### Locating a target minimum direct gap among crystals of space group P6_3mc

Which of 10 crystals of space group P6_3mc has a minimum direct gap of 1.3 eV, within 0.2 eV, was determined by calculating the minimum direct gap of the candidates one by one with PBEsol in GPAW.

Values of the mean nearest-neighbour distance are available from earlier calculations for all candidates and are collected in the following table.

```
candidate,mean nearest-neighbour distance (Å)
SiSnC2,1.951
SnSiO4,1.670
LiZnSb,2.707
LiMgSb,2.844
TiSiO4,1.662
CdHgS2,2.530
CaAlBiO,2.172
ZrSiO4,1.687
K6ZnS4,2.788
SiCO4,1.406
```

For crystals of space group P6_3mc, earlier results indicate that the minimum direct gap is mostly smaller when the mean nearest-neighbour distance is larger. This relation was applied in selecting the candidates. Initially, K6ZnS4 was calculated, and its minimum direct gap was found to be 2.1 eV. The value being above the target, the next candidate was LiMgSb, which has a larger mean nearest-neighbour distance (2.844 Å). It gave 1.3 eV. This crystal is therefore the one that was sought, and the search was ended.